In this search, the setting that changes is the strain along [100] under uniaxial stress, and the goal is a volume per atom of 14.244 Å³ for SiGe2Sn3N8 (Pm), within 0.010 Å³. All runs use PBE in VASP. The calculations can only be carried out at a fixed set of settings, namely -1.5, -0.75, 0, +0.75 and +1.5 %.

The first run, at 0 %, gives 14.200 Å³. With the current result too low, physics offers a clear hint: stretching a crystal usually gives it more volume. Following that hint, the search moves to +0.75 %, which gives 14.249 Å³. This result is within the tolerance, which brings the search to an end. If we interpolate between the runs, the setting for exactly 14.244 Å³ comes out at about +0.673 %.